# Finding the biaxial strain in the (0001) plane that gives YCuO2 (P6_3/mmc) the wanted band gap

Goal: a band gap of 2.61 eV for YCuO2 (P6_3/mmc), within 0.01 eV, by tuning the biaxial strain in the (0001) plane. Calculations: PBEsol in the unnamed plane-wave code. The settings open to me are -1, -0.5, 0, +0.5 and +1 %, and nothing else.

Starting at 0 %, I get 2.64 eV. That is too high, and one run does not tell me which way to go, so I made a second run at +1 %. It gives 2.57 eV.

The linear estimate from the last two runs is about +0.43 %. I used +0.5 %, the closest setting, and got 2.61 eV. Close enough to 2.61 eV. Search done.